**The formation energy of crystals of space group P2/m and the choice of a candidate**

This search covers 16 crystals of space group P2/m. The target is a formation energy of -2.015 eV/atom, within 0.090 eV/atom, calculated with PBEsol in CP2K for one candidate at a time. From earlier calculations, the candidates have the following values of mean nearest-neighbour distance.

```
candidate   mean nearest-neighbour distance (Å)
YSc2InN4                                   2.28
Na3Cr3GeO8                                 2.04
AuBiTe4                                    2.89
Cr3WSb4                                    2.73
Ti5Si3Ge2                                  2.70
ZrHf2TiN4                                  2.21
NbVMo2S8                                   2.37
NbVMo2O8                                   1.96
AuBiS4                                     2.37
TaNbS5                                     2.30
NbVMo2Se8                                  2.50
Al5Cu2Ru3                                  2.55
KYSO                                       2.55
Ti7MoN8                                    2.10
Na3Co3GeO8                                 2.00
Au3PdSn4                                   2.80
```

Earlier results for crystals of space group P2/m show that those with a larger mean nearest-neighbour distance mostly have a higher formation energy. This guides the choice of candidates.

The search begins with Ti5Si3Ge2. Its formation energy is calculated as -0.560 eV/atom. Since the result is too high, ZrHf2TiN4 is chosen next for its smaller mean nearest-neighbour distance of 2.21 Å. The result is -1.988 eV/atom. This crystal is the one sought, and the search ends here.